Using MACE-MPA-0 in MACE, we look for the share of V replaced by Nb that gives VSeS (single layer) a lattice parameter a of 3.4448 Å, within 0.0080 Å. Calculations are available only at the following settings: 0, 25, 50, 75 and 100 %.

A first calculation at 75 % yields 3.4311 Å. Too low, then. To learn which way the value moves, a second run is made at 25 %, yielding 3.3670 Å.

The step was in the wrong direction. A run on the other side, at 100 %, gives 3.4499 Å. The target of 3.4448 Å is thus met within the tolerance, and the search ends. An interpolation between the runs places the exact value of 3.4448 Å at about 93.2 %.